# Searching crystals of space group I-42d for a chosen volume per atom

In this example, the question is which of 14 crystals of space group I-42d has a volume per atom of 32.9 Å³, within 0.7 Å³. We calculate the volume per atom for one candidate at a time, using MACE-MPA-0 in MACE.

The mean atomic mass of each candidate is already known, as listed in the table below.

```
candidate  mean atomic mass (u)
CdSnAs2                   95.24
BeSnP2                    47.42
GaAgO2                    52.40
GaCuTe2                   97.12
CuBS2                     34.62
HfSi2N4                   41.53
Ga2GeS                    61.03
MgGeAs2                   61.69
LiInSe2                   69.93
Si2SnC                    46.72
ZnCdTe2                  108.25
LiGaSe2                   58.65
Mg2GeO4                   26.46
LiAlSe2                   47.97
```

Since earlier results for crystals of space group I-42d show that a higher mean atomic mass mostly comes with a larger volume per atom, the mean atomic mass gives us a hint about where to look.

Starting with GaCuTe2, the calculation yields 28.3 Å³. That falls short, so the next candidate is ZnCdTe2, with a higher mean atomic mass of 108.25 u. Its result is 33.1 Å³. Here we have found the crystal we wanted, after two runs.